Calculations with PBEsol in VASP 6.6.1 were used to locate the share of S replaced by Te at which the lattice parameter c of CdS (wurtzite) came to 7.2978 Å, within 0.0400 Å. Only the settings 0, 25, 50, 75 and 100 % were available for the calculations.

The starting point was 25 %, with a result of 6.9282 Å. With the value below the target and only one run available, the direction was unknown. A second run at 50 % gave 7.1177 Å.

A linear estimate from the last two runs placed the target near 74 %. The run at 75 %, the closest available setting, yielded 7.3238 Å. This met the target of 7.2978 Å within the tolerance, completing the search after three runs.

The runs were performed in the sequence given in the following table.

```
share replaced (%)   c (Å)
25                  6.9282
50                  7.1177
75                  7.3238
```